The target is a lattice parameter a of 5.761 Å, within 0.070 Å. There are 11 crystals with the zinc-blende structure to choose from. Candidates are calculated one by one, using PBEsol in VASP 6.6.1. Each candidate comes with a known mean atomic mass. The values are listed here.

| candidate | mean atomic mass (u) |
|---|---|
| HgO | 108.3 |
| ZnO | 40.7 |
| AgBr | 93.9 |
| GaP | 50.3 |
| TiGe | 60.2 |
| TiN | 30.9 |
| BN | 12.4 |
| SiPb | 117.6 |
| PtSe | 137.0 |
| YP | 59.9 |
| InAs | 94.9 |

The choice is guided by earlier results. In crystals with the zinc-blende structure, the mean atomic mass and the lattice parameter a mostly rise together. A higher mean atomic mass points to a larger lattice parameter a. InAs is calculated first. The result is 6.091 Å. That is too high. So the next crystal should have a lower mean atomic mass. The choice is AgBr, with a mean atomic mass of 93.9 u. It gives 6.136 Å. AgBr shows the limits of the guide. Its result is further from the target. The mean atomic mass does not explain everything. The search goes on. Since the value is too high, we choose TiGe, whose mean atomic mass is lower at 60.2 u. Its result is 5.761 Å. The search ends here. This crystal is the one sought.